Among 14 crystals of space group Cm, a crystal with a minimum direct gap of 1.693 eV, within 0.100 eV, was sought by calculating the minimum direct gap of one candidate after another with PBEsol in VASP. Earlier calculations give the mean nearest-neighbour distance for each candidate, as shown below.

| candidate | mean nearest-neighbour distance (Å) |
|---|---|
| Ge3PbTe4 | 2.8781 |
| Al2In3BN6 | 1.8476 |
| Al5GaAs5P | 2.4285 |
| MgZn2GeO4 | 1.9394 |
| ZnCdSe2 | 2.4930 |
| CaInTlN2 | 2.3172 |
| B6Sb5As | 2.1798 |
| ZnCu2SiSeS3 | 2.2232 |
| NaLuC4 | 1.6668 |
| Cd4HgTe5 | 2.8121 |
| Al2GaBAs4 | 2.2744 |
| YScAl4N6 | 1.9350 |
| Cd5SeS4 | 2.5356 |
| GaInBN3 | 1.7410 |

The choice was guided by earlier results for crystals of space group Cm, in which a larger mean nearest-neighbour distance usually accompanied a smaller minimum direct gap. For NaLuC4, the first crystal calculated, the minimum direct gap is 2.865 eV. This is too high, so a crystal with a larger mean nearest-neighbour distance is taken next: B6Sb5As, with a mean nearest-neighbour distance of 2.1798 Å. It gives 1.044 eV. According to a linear estimate, the target corresponds to a mean nearest-neighbour distance of about 1.9970 Å. The candidate closest to this among those left is MgZn2GeO4 (1.9394 Å), with a result of 1.730 eV. This crystal is therefore the one that was sought, and the search ended there.